The question is at which biaxial strain in the (0001) plane the strain normal to the plane of Mo2TeSe3 (P3m1) equals -0.604 %, to within 0.060 %. It is answered by PBE+D3(BJ) calculations carried out in the unnamed code. Runs are available only at the following settings: -1.5, -0.75, +0.75 and +1.5 %.

The initial calculation at -1.5 % yields 0.642 %. Because a crystal that is stretched in a plane usually gets thinner across it, and the value obtained so far is too high, the search moves to -0.75 %. This run gives 0.317 %. Assuming a linear dependence between the last two runs gives +1.38 %. The closest setting available, +1.5 %, yields -0.619 %. This meets the target within the tolerance, which concludes the search.